# Sheets that contain bismuth screened for a target electron affinity

The goal is an electron affinity of 5.98 eV, within 0.04 eV, and the candidates are 8 sheets that contain bismuth. Calculations with SCAN in VASP 6.6.1 are done for one candidate at a time. Earlier calculations give the mean nearest-neighbour distance of each candidate, as listed below.

| candidate | mean nearest-neighbour distance (Å) |
|---|---|
| Bi2Sb2Te4SeS | 2.964 |
| GeBi2Te4 | 3.028 |
| BiSbTeSe2 | 2.906 |
| Bi2S3 | 2.781 |
| BiSbS3 | 2.741 |
| BiSbTe2Se | 2.992 |
| BiSbTe2S | 2.950 |
| Bi2Se3 | 2.902 |

Earlier results for sheets that contain bismuth show that those with a larger mean nearest-neighbour distance mostly have a smaller electron affinity. This guides the choice of candidates. Starting with Bi2S3, the calculated electron affinity is 5.30 eV. This is too low, so the next candidate has a smaller mean nearest-neighbour distance: BiSbS3, whose mean nearest-neighbour distance is 2.741 Å. It gives 5.98 eV. The result lies within the tolerance, which makes this the crystal the search set out to find.